### Finding a given density of states near the Fermi level among crystals that contain lutetium

The target is a density of states near the Fermi level of 0.604 states/eV per atom, within 0.030 states/eV per atom. The candidates are 10 crystals that contain lutetium. They are calculated one after the other with rev-vdW-DF2 in CP2K 2026.2.

Below are the candidates with their mean nearest-neighbour distance, taken from earlier calculations.

```
candidate     structure  mean nearest-neighbour distance (Å)
LuN           rock salt                                2.362
LuGa3        Cu3Au type                                2.960
LuPtBi     half-Heusler                                2.887
Lu3TlC            Pm-3m                                2.565
LuB2             P6/mmm                                2.111
LuZrN2             R-3m                                2.306
LuZn          CsCl type                                2.999
LuMg3        Cu3Au type                                3.254
Lu2TlAg         Heusler                                3.141
LuPd3        Cu3Au type                                2.866
```

The choice is guided by earlier results. For crystals that contain lutetium, a larger mean nearest-neighbour distance mostly means a higher density of states near the Fermi level. The search begins with LuB2. The result is 0.289 states/eV per atom. The value falls short. A larger mean nearest-neighbour distance should help, so Lu3TlC (2.565 Å) is next. It gives 0.114 states/eV per atom. Lu3TlC does not follow the rule of thumb. Its result lies further from the target. The mean nearest-neighbour distance is clearly not the only factor, and the search goes on. Since the result is too low, the next choice is Lu2TlAg, with a larger mean nearest-neighbour distance of 3.141 Å. The calculation gives 0.723 states/eV per atom. By a linear estimate, the target corresponds to a mean nearest-neighbour distance of about 3.028 Å. Among those left, LuZn (2.999 Å) is closest. The calculation gives 0.872 states/eV per atom. With LuZn, the value went the wrong way. The mean nearest-neighbour distance alone does not decide the outcome. We go on. Since the result is too high, the next choice is LuPd3, with a smaller mean nearest-neighbour distance of 2.866 Å. The calculation gives 0.620 states/eV per atom. The result matches the target within the tolerance. The search ends with this crystal after five runs.